On the strain along [0001] under uniaxial stress required for a given mean nearest-neighbour distance of Si7PbC8 (P3m1)

The question considered here is which strain along [0001] under uniaxial stress gives Si7PbC8 (P3m1) a mean nearest-neighbour distance of 1.9030 Å, to within 0.0010 Å. It is answered with SevenNet-0 calculations carried out in SevenNet 0.13.0. The set of settings at which calculations were possible is limited to -3, -2, -1 and 0 %.

The starting point is 0 %, for which the calculation returns 1.9202 Å.

At this stage the result is too high. It is known that stretching a crystal usually moves its atoms apart, and the search therefore moves to -1 %. This setting gives 1.9118 Å.

A straight line through the last two results reaches the target at about -2.0 %. The nearest available setting is -2 %, which gives 1.9036 Å.

Since this agrees with the target of 1.9030 Å to within the tolerance, the search concludes after three runs.